The question for CdTe (zinc blende) is at which biaxial strain in the (001) plane its volume per atom reaches 34.58 Å³, within 0.04 Å³. We are answering it with PET-OMAD-S calculations in UPET. Runs are only possible at -1.5, 0, +1.5 and +3 %.

At 0 %, the starting point, the result is 34.27 Å³.

So far the result is too low. Since stretching a crystal usually gives it more volume, we moved to +1.5 % next, and that gave 34.57 Å³.

This meets the target of 34.58 Å³ within the tolerance, and the search is finished.